Among 11 crystals of space group P6_3/mmc, one with a maximum zone-centre phonon frequency without LO shift of 209.2 cm⁻¹, within 20.0 cm⁻¹, was sought. Each candidate was calculated in turn with PET-OMat-S in UPET 0.3.1.

For each candidate, the mean nearest-neighbour distance from earlier calculations is given here.

```
candidate  mean nearest-neighbour distance (Å)
YAl3NiPd                                 2.651
NiPdSi                                   2.426
Cr2AlN                                   2.138
Nb2CrCo3                                 2.512
ScTaC2                                   2.257
CsCuBr3                                  2.854
PdSi2                                    2.612
Pd2Si                                    2.542
CaAuAs                                   2.801
FeMoSn                                   2.631
AuCl                                     2.470
```

Candidates were chosen using a trend seen in earlier results for crystals of space group P6_3/mmc, where a larger mean nearest-neighbour distance mostly came with a lower maximum zone-centre phonon frequency without LO shift. The first calculation, for Nb2CrCo3, gave a maximum zone-centre phonon frequency without LO shift of 347.2 cm⁻¹. The result was above the target, and the next candidate was chosen with a larger mean nearest-neighbour distance. This was YAl3NiPd (2.651 Å), which gave 457.5 cm⁻¹. YAl3NiPd did not follow the rule of thumb, and its result lay further from the target. The mean nearest-neighbour distance was thus not all that counted, and the search went on. To bring the value down, a larger mean nearest-neighbour distance was needed. CsCuBr3, with a mean nearest-neighbour distance of 2.854 Å, came next and gave 162.1 cm⁻¹. From the last two results, a straight line pointed to a mean nearest-neighbour distance of about 2.822 Å. The remaining crystal closest to this was CaAuAs, with 2.801 Å. Its result was 205.0 cm⁻¹. This was the crystal that had been looked for, and the search ended after four runs.